### Finding the pressure that gives Au2Bi (cubic Laves) a chosen density

We want to find the pressure at which Au2Bi (cubic Laves) has a density of 15.003 g/cm³, give or take 0.010 g/cm³. To do so, we run calculations with rVV10 in Quantum ESPRESSO. It helps to keep in mind that the calculations cover just 0, 0.5, 1 and 1.5 GPa, and nothing beyond these settings.

Starting at 0 GPa, the calculation returns 14.823 g/cm³.
The value so far is too low. Since pressure raises the density, the next setting to try is 1 GPa, on the side this points to. It gives 14.968 g/cm³.
The result has moved toward the target but has not reached it, so we continue to 1.5 GPa and get 15.035 g/cm³.
The target of 15.003 g/cm³ lies between the results for 1 GPa and 1.5 GPa, two neighbouring settings, but neither of them comes within the tolerance. The closer of the two is 1.5 GPa, with 15.035 g/cm³. A straight line drawn between the two results would reach the target at about 1.26 GPa.

A summary of all these runs, in the order in which they were made, is given in the table.

\begin{tabular}{lr}
\hline
pressure (GPa) & density (g/cm³) \\
\hline
0 & 14.823 \\
1 & 14.968 \\
1.5 & 15.035 \\
\hline
\end{tabular}